Task: find which of 11 films with (100) faces that contain silicon had a work function of 3.974 eV, within 0.060 eV. The work function was calculated with PBEsol in GPAW, one candidate at a time.

Values of mean nearest-neighbour distance from earlier calculations, one per candidate:

\begin{tabular}{lrrr}
\hline
candidate & crystal structure & film & mean nearest-neighbour distance (Å) \\
\hline
Pt2SiGe(100) & Pmn2\_1 & 5.5 Å & 2.411 \\
LaMnSi(100) & P4/nmm & 8.0 Å & 2.481 \\
HfTiSi2(100) & Pmn2\_1 & 3.7 Å & 2.515 \\
Ti2SiC(100) & Imm2 & 4.4 Å & 2.099 \\
TiMoSi2Ge2(100) & C2 & 8.4 Å & 2.544 \\
Ta3SiAs2P3(100) & – & 12 Å, Si at the surface & 2.517 \\
Si3Sn2C(100) & Imm2 & 11.2 Å & 2.141 \\
PtSi(100) & Pnma & 5.6 Å & 2.377 \\
LuOs2Si2(100) & I4/mmm & 6.2 Å & 2.493 \\
NaAlSi(100) & P4/nmm & 12.3 Å & 2.703 \\
Hf2GaSi(100) & Pmn2\_1 & 3.7 Å & 2.638 \\
\hline
\end{tabular}

The next candidate was chosen using earlier results for films with (100) faces that contain silicon, in which a larger mean nearest-neighbour distance mostly came with a smaller work function.

The search began with PtSi(100). Result: 5.182 eV.

The last result was above the target. Next was NaAlSi(100), chosen for its larger mean nearest-neighbour distance of 2.703 Å, and it gave 3.405 eV.

A straight line through the last two results put the target at a mean nearest-neighbour distance of about 2.599 Å. Of those left, Hf2GaSi(100) came nearest (2.638 Å) and gave 4.111 eV.

Stopped the search after three runs. The results and the search rule placed the mean nearest-neighbour distance of the wanted crystal between 2.638 Å and 2.703 Å. No remaining candidate had a mean nearest-neighbour distance in that range. The closest was Hf2GaSi(100), with 4.111 eV.